Among 8 crystals that contain iodine, a crystal with a formation energy within 0.040 eV/atom of −1.205 eV/atom is sought. Each candidate is calculated in turn with r2SCAN, using the unnamed plane-wave code.

The mean nearest-neighbour distance of each candidate, known from earlier calculations, is listed below.

```
candidate    structure  mean nearest-neighbour distance (Å)
Cs3KI2Cl2       I4/mmm                               3.5336
Cs4GeSnI12        R-3m                               3.1190
CsK3I2Cl2       I4/mmm                               3.4162
Na2PdI2Br4      I4/mmm                               2.8180
Hf2Sn2PI          P4mm                               2.8835
Cs2PbI5Br         I4mm                               3.1952
CsNaPdI2Br4      I-4m2                               2.8363
ScGeSe2I         I-4m2                               2.6930
```

Earlier results for crystals that contain iodine show that those with a larger mean nearest-neighbour distance mostly have a lower formation energy. This trend guides the choice of candidates.

The search begins with Na2PdI2Br4. Its formation energy is −0.935 eV/atom.

This is too high, so a crystal with a larger mean nearest-neighbour distance is next: Hf2Sn2PI, with a mean nearest-neighbour distance of 2.8835 Å. It gives −0.348 eV/atom.

Against the rule of thumb, the value for Hf2Sn2PI departs from the target. The mean nearest-neighbour distance is therefore only a partial guide, and the search continues. Being above the target, this calls for a larger mean nearest-neighbour distance. CsK3I2Cl2, at 3.4162 Å, gives −1.984 eV/atom.

From a straight line through the two latest results, the target corresponds to a mean nearest-neighbour distance of roughly 3.1625 Å. Among the remaining crystals, Cs2PbI5Br (3.1952 Å) is closest. Its result is −1.199 eV/atom.

This result lies within the tolerance, so this crystal is the one looked for.